At which pressure does the volume per atom of TiSi (Pnma) come to 13.37 Å³, within 0.08 Å³? I answered this with calculations using SevenNet-0 in SevenNet 0.13.0. Only 0, 5, 10 and 20 GPa can be used as settings.

I started at 0 GPa, which gives 14.95 Å³. The value so far is too high. Since pressure lowers the volume per atom, I moved to 5 GPa, which gave 14.45 Å³. Drawing a straight line through the two most recent results puts the target at roughly 15.8 GPa. The nearest setting I can use is 20 GPa. It gives 13.36 Å³. This falls within the tolerance, which ends the search after three runs.